The runs below search for the number of layers that gives WSe2 (P6_3/mmc) an electron affinity of 3.691 eV, allowing 0.020 eV either way. They were done with PBE in Quantum ESPRESSO 7.5. The geometries were not relaxed with the method used for the values here, but with PBE+D3(BJ). The data set contains runs for 1, 2, 3 and 4 layers, and for no other settings.

A first run is made at 4 layers. It gives 3.827 eV.

The search started at one end of the available settings. That first value is too high, so the remaining candidates all lie on one side, and 2 layers comes next. Its result is 3.691 eV. This meets the target of 3.691 eV within the tolerance. The search took two runs in total.